We look for the share of Se replaced by S that brings the mean nearest-neighbour distance of Ga3TeSe2 (single layer) to 2.487 Å, with a tolerance of 0.005 Å. Each run uses PBE in GPAW 26.7.0. Only the settings 0, 25, 50, 75 and 100 % are available for runs.

At 0 %, the first calculation yields 2.517 Å. The first value is too high, and the setting behind it already lies at the edge of the range. The remaining candidates all lie on one side, and 50 % comes next. It yields 2.460 Å.

A straight line through the last two runs reaches the target at about 26 %. The nearest available setting is 25 %, which gives 2.487 Å. That meets the target within the tolerance. The search ends here, after three runs.

For reference, the table below repeats each run from this section in the order in which it was performed.

| share replaced (%) | mean nearest-neighbour distance (Å) |
|---|---|
| 0 | 2.517 |
| 50 | 2.460 |
| 25 | 2.487 |